I looked for one of 13 films that contain phosphorus with a surface energy of 0.74 J/m² within 0.07 J/m², calculating the candidates one by one with PBE in VASP 6.6.1. Earlier calculations already give us the mean nearest-neighbour distance for every candidate, listed here:

```
candidate           crystal structure    film  mean nearest-neighbour distance (Å)
In5AsP4(100)                     Imm2   6.4 Å                               2.5709
In3AsP2(010)                     Imm2  12.8 Å                               2.5796
ScPO4(110)                   I4_1/amd   4.7 Å                               1.6520
ZrP2(010)                        Pnma   3.5 Å                               2.3535
Ga3AsP2(11-20)                   P3m1   7.9 Å                               2.3769
CrP(001)                         Pnma   5.9 Å                               2.2926
HfMoP2(010)                      Imm2   5.1 Å                               2.4458
Na3P(0001)                   P6_3/mmc   8.8 Å                               2.9075
LiPN2(110)                      I-42d   9.7 Å                               1.7190
InP(11-20)                   wurtzite   6.3 Å                               2.5501
Al4GaP5(100)                    I-4m2   5.8 Å                               2.3547
GaP(110)                  zinc blende  15.6 Å                               2.3675
Ga2In3As3P2(11-20)                R3m   4.2 Å                               2.4530
```

Among films that contain phosphorus, a larger mean nearest-neighbour distance usually goes with a lower surface energy, at least in earlier results. That steered which candidates I picked.

For ZrP2(010), the first candidate, the surface energy came out as 1.03 J/m².

Too high, so I moved to a crystal with a larger mean nearest-neighbour distance, namely Ga2In3As3P2(11-20) (2.4530 Å), which gave 0.38 J/m².

Fitting a straight line to the last two results gives a mean nearest-neighbour distance of 2.3979 Å or so for the target. Among the rest, Ga3AsP2(11-20) is closest at 2.3769 Å, and its value came to 0.65 J/m².

A linear estimate from the last two points suggests a mean nearest-neighbour distance of roughly 2.3515 Å. The closest remaining candidate is Al4GaP5(100) at 2.3547 Å, which gave 0.92 J/m².

Being above the target, this pointed towards a larger mean nearest-neighbour distance, so I took GaP(110) next, with a mean nearest-neighbour distance of 2.3675 Å, and got 0.75 J/m².

This crystal fits the target, so no further candidates needed checking.